The aim is to find the pressure at which the density of CoNiRuSi6 (P3m1) reaches 5.45 g/cm³ within 0.03 g/cm³. Each run uses PBE in GPAW 26.7.0. Only the settings 0, 5, 10, 15 and 20 GPa are available for calculation.

Starting at 5 GPa, the result is 5.32 g/cm³. The search has so far given a value that is too low. We used the fact that pressure raises the density to choose the next setting. That setting is 10 GPa. The result is 5.46 g/cm³. This is within the tolerance. The search is complete. Interpolation between the runs puts exactly 5.45 g/cm³ at about 9.64 GPa.